### Screening crystals that contain calcium for a target Young's modulus

This section searches 16 crystals that contain calcium for a Young's modulus of 200.71 GPa, with a tolerance of 5.00 GPa. The Young's modulus is calculated for each candidate in turn, with PET-OMat-S in UPET. The table below lists the volume per atom of every candidate, taken from earlier calculations.

| candidate | structure | volume per atom (Å³) |
|---|---|---|
| Ca2LaFeO6 | R-3 | 13.655 |
| CaLaAl8 | Cmmm | 21.286 |
| CaBe2CS | P3m1 | 12.926 |
| CaAl2 | cubic Laves | 21.471 |
| Ca3Ag3AsP2 | P-62c | 20.751 |
| CaBe3O4 | I-42m | 8.978 |
| Ca4Bi2O | I4/mmm | 27.027 |
| CaMg2Sb2 | P-3m1 | 28.883 |
| CaB6 | Pm-3m | 10.176 |
| Ca2CoWO6 | Fm-3m | 12.373 |
| CaSnPbCl6 | P312 | 30.961 |
| CaLi4MgSi2 | R3m | 18.937 |
| SrCaMg4Sb4 | P2/m | 29.849 |
| Ca3SiGe5 | R3 | 23.275 |
| Ca6PbBiN2 | Fm-3m | 23.837 |
| Ca2PbN2 | I4/mmm | 17.998 |

Earlier results for crystals that contain calcium show that those with a larger volume per atom mostly have a lower Young's modulus. This guides the choice of the next candidate. For the first candidate, CaAl2, the result is 109.84 GPa. The value falls short of the target. Next is CaB6, which has a smaller volume per atom (10.176 Å³), and it gives 199.45 GPa. Since the value is within the tolerance, this crystal is the answer, and no further crystals need to be checked.